Which of 11 crystals of space group I4/mmm has a mean nearest-neighbour distance of 2.4885 Å, within 0.0200 Å? We calculate mean nearest-neighbour distance for one candidate at a time, at the HSE06 level with the unnamed plane-wave code. Each candidate's mean atomic mass, available beforehand, is tabulated below.

```
candidate   mean atomic mass (u)
In8CoCuPd2                 104.5
Ba2HfSe2S2                  96.5
Cr2Al                       43.7
Ni4Sn2BiSb                 100.4
TaNbGe                     115.5
Cu3Pt                       96.4
Cu3Sn                       77.3
Au3Pd                      174.3
LaO2                        57.0
La2NiS4                     66.4
Zr3Ag                       95.4
```

Within crystals of space group I4/mmm, previous results link a higher mean atomic mass mostly to a larger mean nearest-neighbour distance. The next candidate is chosen with this in mind.

Starting with Ba2HfSe2S2 yields 2.7558 Å. Next is La2NiS4, whose mean atomic mass of 66.4 u is lower. Its result is 2.5188 Å. Linear estimation from the latest pair suggests a mean atomic mass near 62.6 u, so LaO2 (57.0 u) is next, yielding 2.1302 Å. The search concluded without a match. Based on the results obtained and the rule guiding the selection, the desired crystal should have a mean atomic mass between 57.0 u and 66.4 u, yet none of the remaining untried candidates falls within this range. The closest computed value, 2.5188 Å, was found for La2NiS4.